The maximum zone-centre phonon frequency without LO shift of 12 crystals that contain phosphorus is calculated one by one with PBEsol (GPAW 26.7.0) until one reaches 256.41 cm⁻¹ within 20.00 cm⁻¹.

Candidates with their mean nearest-neighbour distance, as calculated before:

| candidate | structure | mean nearest-neighbour distance (Å) |
|---|---|---|
| Co2P | antifluorite | 2.21 |
| BaMg2P2 | P-3m1 | 2.75 |
| Ca3BiP | Pm-3m | 2.90 |
| Al2AsP | R3m | 2.39 |
| InBSbP | R3m | 2.19 |
| HfMoPC | P3m1 | 2.30 |
| BaPd2P2 | I4/mmm | 2.60 |
| FeP2 | Pnnm | 2.22 |
| Ga4As3P | P-43m | 2.42 |
| AlPO4 | I-4 | 1.58 |
| AlSbAsP | P3m1 | 2.49 |
| Ba2TlPCl2 | P-6m2 | 3.17 |

Previous results for crystals that contain phosphorus: larger mean nearest-neighbour distance, mostly lower maximum zone-centre phonon frequency without LO shift. Used to order the candidates.

The first candidate, Al2AsP, gives 416.94 cm⁻¹.

Too high, so the search moves to a larger mean nearest-neighbour distance. BaPd2P2, with 2.60 Å, gives 281.42 cm⁻¹.

Linear estimate puts the mean nearest-neighbour distance at about 2.64 Å, so BaMg2P2 (2.75 Å) is next. It gives 301.79 cm⁻¹.

Against the heuristic: BaMg2P2 is further from the target. Mean nearest-neighbour distance is not all that counts. Continuing. Because the value is too high, the search turns to Ca3BiP, which has a larger mean nearest-neighbour distance (2.90 Å). The calculation gives 360.69 cm⁻¹.

Ca3BiP moved the result away from the target, against the rule of thumb. Mean nearest-neighbour distance does not decide alone. Search continues. To bring the value down, you take Ba2TlPCl2, with a larger mean nearest-neighbour distance (3.17 Å), and obtain 247.39 cm⁻¹.

This crystal fits. No further candidates checked.